Using VASP at the PBEsol level, we searched for the pressure giving NiCuPdSn (F-43m) a lattice parameter a of 6.0519 Å, within 0.0060 Å. The settings open to us are limited to 0, 2.5, 5 and 7.5 GPa.

We started at 7.5 GPa, which gives 6.0142 Å.
Pressure usually shortens the lattice parameters, as is well established. With the value too low, the search moves to 5 GPa and obtains 6.0400 Å.
That step went the right way but not far enough, so we moved on to 0 GPa, which gives 6.0973 Å.
Since 0 GPa and 5 GPa bracket the target, the next run is at 2.5 GPa, which gives 6.0677 Å.
Neither 2.5 GPa nor 5 GPa gets within the tolerance of the target, although 6.0519 Å lies between their results and the two settings are neighbours. The nearer is 5 GPa, giving 6.0400 Å. Interpolating linearly gives about 3.9 GPa.